In this section I look among 13 crystals that contain thallium for one whose maximum zone-centre phonon frequency without LO shift is 1811.4 cm⁻¹, to within 20.0 cm⁻¹. Each candidate was calculated in turn with PBEsol, using GPAW.

For each candidate I already have the mean nearest-neighbour distance from previous calculations, which the following table lists.

```
candidate	mean nearest-neighbour distance (Å)
TlBAsP (R3m)	2.15
Na2Tl (P6/mmm)	3.16
KAl2TlH8 (Cmmm)	1.89
InTlI2 (P4/mmm)	3.56
TlCl (rock salt)	3.16
CsTlP2S6 (Imm2)	2.30
AlTlAsP (Pmm2)	2.47
CsRbTlSbCl6 (F-43m)	2.92
Tl2SnPbI6 (P4/mmm)	3.30
KTlBr2 (P-3m1)	3.27
NaTlCl2 (P4/mmm)	3.08
YTlS2 (R-3m)	2.84
CsTiTlBr6 (P3m1)	2.70
```

Earlier results for crystals that contain thallium show that those with a larger mean nearest-neighbour distance mostly have a lower maximum zone-centre phonon frequency without LO shift. I use this to guide the choice of the next candidate.

1. A first calculation, for CsTiTlBr6, gives 252.9 cm⁻¹.
2. This is too low, so I turned to a crystal with a smaller mean nearest-neighbour distance: TlBAsP, whose mean nearest-neighbour distance is 2.15 Å. It gives 707.8 cm⁻¹.
3. The result is below the target. Moving to a smaller mean nearest-neighbour distance, I took KAl2TlH8, at 1.89 Å, which gives 1823.8 cm⁻¹.

That matches the target of 1811.4 cm⁻¹, and the search among the crystals is complete.